At which biaxial strain in the (010) plane does the density of CuAu3Sn4 (P2/m) come to 10.69 g/cm³, within 0.01 g/cm³? The question was answered with r2SCAN calculations carried out in VASP. Runs are available at -2.4, -1.6, -0.8 and 0 % and at no other settings, which means the setting in question can only be one of these.

At −0.8 %, the first value obtained is 10.76 g/cm³.

It is known that stretching a crystal usually lowers its density. With the current value too high, this pointed the search toward 0 %, and the run there gave 10.69 g/cm³.

Since the value is within the tolerance, the search ends at this run, having used two runs in total.